This memo tracks a search: for TiTaCo6 (P4/mmm), what strain along [100] under uniaxial stress brings the uniaxial stress to 2.0 GPa within 0.3 GPa? Each run uses SevenNet-0 in SevenNet 0.13.0. For this study, runs are limited to -3, -1.5, +1.5 and +3 %, with nothing in between.

The first run, at +3 %, gives 3.0 GPa. So far the result is too high. We know that more stretching needs more tensile stress, so that points to +1.5 % as the next setting. It gives 1.4 GPa. Between +1.5 % and +3 % the result crosses 2.0 GPa, but there is no setting in between, and neither end is close enough. We report +1.5 %, which gives 1.4 GPa. A linear estimate places the target near +2.1 %.